The task was to determine at which strain along [111] under uniaxial stress SrSnO3 (cubic perovskite) has a transverse strain of 0.27 % to within 0.06 %. I answered it with PBEsol runs in Quantum ESPRESSO 7.5. I can only run calculations at the following settings: -2, -1, +1 and +2 %.

I started at -2 % and obtained 0.56 %.

At this point the result is too high. I know that a crystal that is stretched in one direction usually shrinks across it, so the next setting to try is -1 %. It gave 0.28 %. The result lies within the tolerance of the target, so no further runs are needed.